This search goes through 11 films that contain carbon to find one with a surface energy of 2.124 J/m² within 0.100 J/m². Candidates are calculated one by one using r2SCAN+D3(BJ) in the unnamed plane-wave code.

We start from the mean nearest-neighbour distance of each candidate, which earlier calculations provide. The table shows the values.

```
candidate        crystal structure    film  mean nearest-neighbour distance (Å)
ZnCN2(110)                   I-42d  12.4 Å                               1.3963
CO2(001)                  P4_12_12   4.2 Å                               1.2857
Mg3RuC4(100)                  Immm   6.8 Å                               1.7867
Ag2CO3(001)                 P2_1/m  14.8 Å                               1.5782
RbSrCO3F(11-20)              P-6m2   7.9 Å                               1.8364
CdCN2(11-20)                  R-3m  12.3 Å                               1.4922
TiV2C2(11-20)                 R-3m   8.8 Å                               1.9719
SiC(100)                      C2/m  19.9 Å                               1.7342
TaNbC2(110)                 P4/mmm   4.5 Å                               2.1367
HfTaNbC3(010)                 Imm2   6.7 Å                               2.1848
TaC(110)                 rock salt   4.7 Å                               2.1717
```

The choice is guided by what earlier results show for films that contain carbon: where the mean nearest-neighbour distance is larger, the surface energy is mostly higher as well.

We start with Ag2CO3(001), which gives 0.720 J/m².

That is too low, so we move to a crystal with a larger mean nearest-neighbour distance: RbSrCO3F(11-20), at 1.8364 Å. It gives 0.607 J/m².

The result for RbSrCO3F(11-20) breaks the rule of thumb, a reminder that the mean nearest-neighbour distance is not the only factor. The search continues. To bring the result up, we choose HfTaNbC3(010), whose mean nearest-neighbour distance of 2.1848 Å is larger. Its result is 2.034 J/m².

This crystal meets the target of 2.124 J/m² within the tolerance, so we stop after three runs.